### Finding the pressure that gives Pd4SiGe (P-6m2) a target volume per atom

The task is to find the pressure at which Pd4SiGe (P-6m2) has a volume per atom of 13.80 Å³, to within 0.03 Å³. The volume per atom is calculated with PBEsol in VASP. We are restricted to runs at 0, 3, 6 and 9 GPa.

The first run, at 0 GPa, gives 14.23 Å³. It is known that pressure lowers the volume per atom. Since the value so far is too high, this points the search toward 3 GPa, and that setting gives 14.01 Å³. A linear estimate based on the last two runs gives about 5.9 GPa. Running at the nearest setting, 6 GPa, yields 13.82 Å³. The search is therefore complete after three runs, with the result within the tolerance.